Target: a lattice parameter c of 7.510 Å for LaAl2BiO6 (P4_2/mcm), within 0.009 Å, set by pressure. Runs use PET-OMAD-S in UPET 0.3.1. Settings other than 0, 4, 8, 12 and 16 GPa are not available.

Starting at 0 GPa gives 7.611 Å. With the value too high and given that pressure usually shortens the lattice parameters, the next run uses 8 GPa. It gives 7.509 Å.

With 7.509 Å at 8 GPa, the target is reached after two runs. Exactly 7.510 Å lies at about 7.92 GPa, by interpolation between runs.